Among 12 crystals that contain antimony, the task is to find one with a shear modulus of 26.5 GPa, within 0.5 GPa. The shear modulus is calculated with LDA in CP2K, one candidate at a time.

Previous calculations provide the volume per atom for all candidates, summarised here.

```
candidate   structure  volume per atom (Å³)
AlIn2SbAs2       P3m1                  27.8
Al2SbAs         P-4m2                  25.2
Ga3SbAs2         P3m1                  24.1
SbAsTeSe2         R3m                  25.2
In4Sb3P         P-43m                  31.4
GaIn2SbP2        P3m1                  25.8
In4Sb3P         P-4m2                  31.4
GaInSb2          P3m1                  30.8
Al2GaInSb4      P-4m2                  29.5
GaInSbAs         P3m1                  27.7
Al2In2SbP3         Pm                  24.3
Al2GaSb3        I-4m2                  28.2
```

Among crystals that contain antimony, a larger volume per atom has mostly gone together with a lower shear modulus in earlier results, and the search uses this to choose the next candidate.

The first candidate is SbAsTeSe2, and its shear modulus comes out at 32.2 GPa. Since the value is too high, the next choice is Al2GaSb3, with a larger volume per atom of 28.2 Å³. The result is 33.0 GPa. Against expectation, Al2GaSb3 lies further from the target. The volume per atom alone does not decide the outcome, so the search goes on. Since the value is too high, the next choice is In4Sb3P (P-43m), with a larger volume per atom of 31.4 Å³. The result is 24.1 GPa. A straight line through the last two results puts the target at a volume per atom of about 30.5 Å³. Of the candidates left, GaInSb2 comes nearest, at 30.8 Å³, and it gives 26.6 GPa. This meets the target: GaInSb2 gives 26.6 GPa. In total, four runs were needed.